## Adjusting the density of Li6BiSb (R-3m) by varying the biaxial strain in the (0001) plane

A search was made for the biaxial strain in the (0001) plane at which the density of Li6BiSb (R-3m) equals 4.262 g/cm³ to within 0.006 g/cm³, using r2SCAN as implemented in GPAW. Only the settings -0.5, 0, +0.5 and +1 % can be examined, as the runs are restricted to these values.

Starting at 0 %, the calculation gives 4.219 g/cm³. It is known that stretching a crystal usually lowers its density. As the result so far was too low, the search continued with -0.5 %, yielding 4.261 g/cm³. This lies within the tolerance, and the search ended there.